Of 12 crystals that contain niobium, one with a density of 7.80 g/cm³, within 0.20 g/cm³, is sought. Each candidate is calculated in turn with PBEsol in Quantum ESPRESSO 7.5. Already available for all candidates is the mean atomic mass:

```
candidate   structure  mean atomic mass (u)
Nb3Fe           Fm-3m                  83.6
LaNbPb2O6      P4/mmm                  74.2
ZrTi2NbGe4       Pmmm                  71.3
ScNbSi2        Pmn2_1                  48.5
BaNb2PbO6       Fm-3m                  62.6
Nb7Mo          I4/mmm                  93.3
YNbSN2          P-6m2                  48.4
LiNbCl6           R-3                  39.1
Ti2NbPbO6      P4/mmm                  49.2
KLi3Nb4O12         R3                  31.2
Ta3NbC2          P2/m                 110.0
TaNb5N6          Imm2                  60.8
```

Earlier results for crystals that contain niobium show that those with a higher mean atomic mass mostly have a higher density. This guides the choice among the candidates. Run 1, ZrTi2NbGe4: 7.14 g/cm³. Too low. Next candidate, higher in mean atomic mass: Nb3Fe (83.6 u), with 9.00 g/cm³. A straight line through the last two results puts the target at a mean atomic mass of about 75.7 u. Nearest among those left: LaNbPb2O6 (74.2 u), which gives 7.72 g/cm³. This crystal is the one sought, and the search ends.